Finding the biaxial strain in the (001) plane at which Ba3ZrHf2O9 (P4/mmm) reaches a target mean nearest-neighbour distance

For Ba3ZrHf2O9 (P4/mmm), which biaxial strain in the (001) plane brings the mean nearest-neighbour distance to 2.241 Å? We accept a result within 0.001 Å. Calculations are done with PBEsol, using VASP 6.6.1. The available settings are -0.5, 0, +0.5 and +1 %. No other values can be run.

At 0 %, the first run gives 2.247 Å. The value so far is too high. Since stretching a crystal usually moves its atoms apart, the next setting is -0.5 %. It gives 2.241 Å. The result lies within the tolerance, so the search is over.